Target: a lattice parameter a of 3.6025 Å for HfS2 (CdI2 type), within 0.0050 Å. The pressure is varied in r2SCAN+D3(BJ) runs with the unnamed code. We can run at 0, 2, 4 and 8 GPa only.

The search starts at 0 GPa, which gives 3.6295 Å. The current result is too high. This points to 4 GPa, because pressure usually shortens the lattice parameters, and the run at 4 GPa gives 3.5737 Å.

From the last two runs, a straight line points to about 1.9 GPa. Running at the nearest setting, 2 GPa, gives 3.5998 Å. The result is within tolerance, which ends the search after three runs.

Below are all runs from this page, in the order they were made.

```
pressure (GPa)   a (Å)
0               3.6295
4               3.5737
2               3.5998
```